**Searching films with (100) faces for a given ionisation energy**

Which of these 11 films with (100) faces has an ionisation energy of 5.65 eV, within 0.10 eV? We'll check them one by one, using PBE in the unnamed code. First, the band gap of each candidate. These come from earlier calculations.

```
candidate       crystal structure    film  band gap (eV)
Al2O3(100)                   Pbcn  10.6 Å            3.9
CsVAs2Te7(100)                 C2   5.3 Å            0.3
ZnCd2Se2S(100)              I-4m2   6.3 Å            1.6
Ag2S(100)                    Cmcm   4.6 Å            2.2
SnSiO4(100)               P-42_1m   6.8 Å            2.1
Cu2GeSe3(100)                Imm2   4.0 Å            0.6
In5AsN4(100)                 Imm2   5.5 Å            0.4
InHO2(100)                 Pmn2_1  16.7 Å            1.5
Sc3GaN4(100)               I4/mmm  11.2 Å            0.9
YSc4N5(100)                  C2/m   9.4 Å            0.7
GaIn4Bi5(100)               I-4m2   4.8 Å            0.5
```

For films with (100) faces, a larger band gap mostly goes with a higher ionisation energy. That is what earlier results show. So it guides our choice. First candidate: Sc3GaN4(100). Result: 3.86 eV. Below target. Next is Ag2S(100), whose band gap is larger, at 2.2 eV. We get 5.67 eV. That is close enough to 5.65 eV. We are done after two runs.